### Mean nearest-neighbour distance across a set of crystals of space group Fd-3m

Which of 9 crystals of space group Fd-3m has a mean nearest-neighbour distance of 2.11 Å, within 0.05 Å? The mean nearest-neighbour distance is calculated with TPSS in VASP, one candidate at a time. The known mean atomic mass of the candidates is as follows.

<table>
<tr><th>candidate</th><th>mean atomic mass (u)</th></tr>
<tr><td>Nb</td><td>92.9</td></tr>
<tr><td>SnO2</td><td>50.2</td></tr>
<tr><td>Sn3N4</td><td>58.9</td></tr>
<tr><td>CO2</td><td>14.7</td></tr>
<tr><td>Ge3N4</td><td>39.1</td></tr>
<tr><td>SiO2</td><td>20.0</td></tr>
<tr><td>Hf3N4</td><td>84.5</td></tr>
<tr><td>AuPd</td><td>151.7</td></tr>
<tr><td>GeO2</td><td>34.9</td></tr>
</table>

Earlier results for crystals of space group Fd-3m show that those with a higher mean atomic mass mostly have a larger mean nearest-neighbour distance. This trend guides the choice of candidates.

A first calculation for Nb gives 2.86 Å. The value is too high, so we turn to GeO2, whose mean atomic mass is lower at 34.9 u. Its result is 1.72 Å. From a straight line through the two latest results, the target corresponds to a mean atomic mass of roughly 54.7 u. Among the remaining crystals, Sn3N4 (58.9 u) is closest. Its result is 2.14 Å. This crystal meets the target of 2.11 Å within the tolerance, and the search stops.